Biaxial strain in the (001) plane and the static permittivity of Mg4SiSnO8 (F-43m)

We search for the biaxial strain in the (001) plane that brings the static permittivity of Mg4SiSnO8 (F-43m) to 10.6 within 0.1, using PBE in VASP 6.6.1. We can run calculations only at -1.5, 0, +1.5 and +3 %.

A first calculation at 0 % returns 10.0.
The value falls short of the target. A single run gives no direction, so we try −1.5 % next and get 9.8.
The last step goes the wrong way, so the next run moves to the other side, +1.5 %. It gives 10.6.
The result lies within the tolerance, which ends the search after three runs.

The following table collects all runs from this study in the order they were carried out.

```
strain (%),static relative permittivity
0,10.0
-1.5,9.8
1.5,10.6
```